So here's the problem: of 10 crystals that contain scandium, which one has an elastic constant C12 of 70 GPa, to within 3 GPa? We'll compute the elastic constant C12 one candidate at a time, with MACE-MPA-0 in MACE.

So before starting, here is the formation energy of each candidate, as found in earlier calculations.

| candidate | structure | formation energy (eV/atom) |
|---|---|---|
| Sc7ZrN8 | Fm-3m | -1.969 |
| ScNbGe2O8 | I-4 | -2.428 |
| ScBO3 | R-3c | -3.180 |
| Sc5GaN6 | P-3m1 | -1.640 |
| Sc4Cu3AgO8 | R-3m | -2.467 |
| YScInN3 | I4mm | -1.086 |
| ScZr3 | Cu3Au type | 0.027 |
| HoScSb2 | R-3m | -1.023 |
| ScGaIn2Te6 | P-6m2 | -0.372 |
| ScIn2BiO6 | P-3m1 | -2.025 |

Earlier results for crystals that contain scandium show that those with a higher formation energy mostly have a lower elastic constant C12. That gives us a way to choose the next candidate.

The first candidate is ScGaIn2Te6, which gives 49 GPa.

We're under the target, so the next candidate should have a lower formation energy. HoScSb2 has -1.023 eV/atom, and it comes out at 32 GPa.

Against what the rule of thumb suggests, HoScSb2 takes us further from the target, which shows the formation energy isn't the whole story. Since that's too low, we look for a lower formation energy. For Sc7ZrN8 the formation energy is -1.969 eV/atom, and the result is 101 GPa.

A straight line through the last two results puts the target at a formation energy of about -1.544 eV/atom. Of the crystals left, Sc5GaN6 comes nearest with -1.640 eV/atom, and it gives 109 GPa.

The rule of thumb doesn't hold for Sc5GaN6: the result got further from the target, so other things matter besides the formation energy. We're over the target, so the next candidate should have a higher formation energy. YScInN3 has -1.086 eV/atom, and it comes out at 68 GPa.

This result falls within the tolerance, which makes this crystal the one being looked for.